Which of 9 point defects in crystals that contain arsenic has a change in volume per atom of 4.051 %, to within 0.200 %? To answer this, the change in volume per atom is calculated for one candidate at a time, with PET-MAD-S 1.6+D3(BJ) in UPET 0.3.1. The table below lists the distance to the site's neighbours of each candidate, taken from earlier calculations.

```
candidate     crystal structure                                                                defect  mean distance to neighbours (Å)
GaInAs2                     R3m  Si-doped, +0.8% biaxial strain in the (0001) plane, cell of 28 atoms                            2.461
Ga3As2P                    Imm2                                             N-doped, cell of 30 atoms                            2.040
Al3Ga3Sb5As                  Cm                                            Se-doped, cell of 24 atoms                            2.596
AlGa4As2P3                 Imm2                                                                25% Ge                            2.384
Al2Ga2Sb3As                  Pm                                                                25% Pb                            2.837
Mg2AsBr                     R3m                                                                 25% S                            2.489
AlGaIn2As2P2                 Cm                                            Pb-doped, cell of 32 atoms                            2.632
Ga5InAs3P3                   Cm                                                               16.7% S                            2.492
Ga3InAs4                   P3m1                                            Se-doped, cell of 48 atoms                            2.593
```

Since earlier results for point defects in crystals that contain arsenic show the change in volume per atom mostly to be larger when the distance to the site's neighbours is larger, the candidates are chosen with this in mind.

We start with Ga5InAs3P3 with 16.7% S. Its change in volume per atom is 0.541 %. As the result lies below the target, the next choice is Al2Ga2Sb3As with 25% Pb, with a larger distance to the site's neighbours of 2.837 Å. It gives 4.158 %. That matches the target, 4.051 %, and the search ends here.